## Matching a target shear modulus within a set of crystals that contain nitrogen

Using PBEsol in VASP, we work through 11 crystals that contain nitrogen, one at a time, in search of a shear modulus of 86 GPa within 9 GPa.

The table below collects the volume per atom of every candidate from earlier calculations.

```
candidate	structure	volume per atom (Å³)
Co2NF	P-4m2	9.992
VN	NiAs type	8.429
Co2BrN	P-4m2	13.615
Ca2CdC3N6	C2/m	13.857
AlInB2N4	R3m	9.238
VMoN2	Imm2	9.162
AgPN2	I-42d	10.870
FeN	zinc blende	9.177
HfTi2TaN4	Pmm2	10.135
AlGaIn2N4	P3m1	13.155
Mg3SiGe2N6	P31m	11.584
```

The choice follows a trend from earlier results for crystals that contain nitrogen: where the volume per atom is larger, the shear modulus is mostly lower.

The first candidate is AlInB2N4, and its shear modulus comes out as 49 GPa. This is too low, so we turn to a crystal with a smaller volume per atom: VN, with 8.429 Å³, which gives 241 GPa. From a linear estimate through the last two results, the target lies at a volume per atom of about 9.082 Å³. The closest remaining crystal, VMoN2 (9.162 Å³), gives 244 GPa. The result for VMoN2 moves away from the target, against the rule of thumb, so the volume per atom does not decide the matter on its own. Since the result is too high, the next candidate has a larger volume per atom. We choose FeN (9.177 Å³) and obtain 77 GPa. With this value within the tolerance, the search has found its crystal after four runs.